Which of 11 films with (010) faces has an ionisation energy of 4.706 eV, within 0.100 eV, is settled here by calculating the candidates one after another with PBE in VASP. The table below lists the band gap of each candidate, taken from earlier calculations.

| candidate | crystal structure | film | band gap (eV) |
|---|---|---|---|
| Zn2Cd3Se3S2(010) | Cm | 6.2 Å | 1.700 |
| TiZnO3(010) | Pna2_1 | 10.2 Å | 2.635 |
| Sc4AlInN6(010) | Pmmn | 14.2 Å | 0.542 |
| KYC4(010) | C2/m | 3.9 Å | 3.069 |
| Zn3Be3Se2S4(010) | Cm | 16.8 Å | 2.732 |
| GeSnO4(010) | P2_1/c | 7.5 Å | 1.056 |
| CaMgC4(010) | Cm | 5.5 Å | 2.461 |
| Li3Zn2SbO6(010) | C2/m | 13.7 Å | 2.293 |
| Si3Ge(010) | Cc | 10.1 Å, H-capped | 0.271 |
| Ge2BiSbTe5(010) | Cm | 12.3 Å | 0.696 |
| Mg2TeS(010) | Cm | 10.8 Å | 2.296 |

For films with (010) faces, earlier results indicate that a larger band gap usually comes with a higher ionisation energy. The search uses this as a guide.

The first candidate is Si3Ge(010), with an ionisation energy of 4.226 eV. Too low a result points to a larger band gap, and Ge2BiSbTe5(010), at 0.696 eV, is calculated next, yielding 4.702 eV. Here the tolerance is met, and this crystal is the one that was looked for.